# Finding a crystal with a given band gap among crystals that contain germanium

Calculations with TPSS in VASP are used to search 12 crystals that contain germanium. The target is a band gap of 1.328 eV, with a tolerance of 0.080 eV. One candidate is calculated at a time. Each structure had first been relaxed with a different method, PBEsol.

For every candidate, the mean atomic mass is already known. The table lists it.

| candidate | structure | mean atomic mass (u) |
|---|---|---|
| Si14GeSn | Cm | 37 |
| NiPd2PtGe4 | Pm | 95 |
| ZnGeSn2N4 | I-4 | 54 |
| MgCdGeSnO6 | R3 | 42 |
| Si3Ge2C5 | R3m | 29 |
| Si5GeSn3C9 | P31m | 38 |
| Pd2Pt3Si3Ge2 | Cmmm | 103 |
| Zr3Cu4Ge2 | P-62m | 75 |
| Si9Ge | I-4m2 | 33 |
| HfSiGe2O8 | Pmmm | 40 |
| GeSeS | Pc | 61 |
| YAlGe | Cmcm | 63 |

We draw on earlier results for crystals that contain germanium. In these, a higher mean atomic mass usually comes with a smaller band gap. The search is guided accordingly.

The first candidate is Pd2Pt3Si3Ge2. Its band gap comes out as 0.000 eV.

Too low. We move to a lower mean atomic mass and select YAlGe, with 63 u. There the value is 0.000 eV.

The value is too low. A lower mean atomic mass is called for, so Si3Ge2C5 comes next (29 u). The result is 1.338 eV.

This is the crystal we were looking for.